### Which of the crystals that contain scandium has the wanted Young's modulus

One candidate at a time, PET-OMAD-S runs in UPET look for a crystal among 8 crystals that contain scandium with a Young's modulus of 213.7 GPa, within 10.0 GPa. Each candidate's formation energy, taken from earlier calculations:

```
candidate            formation energy (eV/atom)
Sc3HfN4 (Pm-3m)                          -2.130
Sc3AlGaN5 (Cmcm)                         -1.470
ScAl3Ga2N6 (P3m1)                        -1.204
Y2Sc3AlN6 (Cm)                           -1.755
Sc7Ti (P-6m2)                             0.041
ScAl2InN4 (Cm)                           -1.091
ScAlN2 (P3m1)                            -1.546
Sc3Al3Ga2As8 (Cmm2)                      -0.510
```

Since a higher formation energy has mostly meant a lower Young's modulus for crystals that contain scandium in earlier results, the next candidate is picked by its formation energy. First up is Y2Sc3AlN6, at 296.9 GPa. This is too high. The next candidate should have a higher formation energy. ScAl3Ga2N6, at -1.204 eV/atom, gives 213.9 GPa. That matches the target of 213.7 GPa, so this is the crystal sought, found after two runs.